We want to find the biaxial strain in the (10-10) plane that brings the volume per atom of CdTe (P3_121) to 29.989 Å³, within 0.050 Å³. The volume per atom is calculated with bond-order, using LAMMPS. Runs are possible at -3, -1.5, 0 and +1.5 % and at no other setting.

The search begins at -3 %. The result is 29.606 Å³. So far the result is too low. It is known that stretching a crystal usually gives it more volume, and this points to -1.5 % as the next setting. That run gives 30.012 Å³. The value falls within the tolerance of the target, which completes the search in two runs.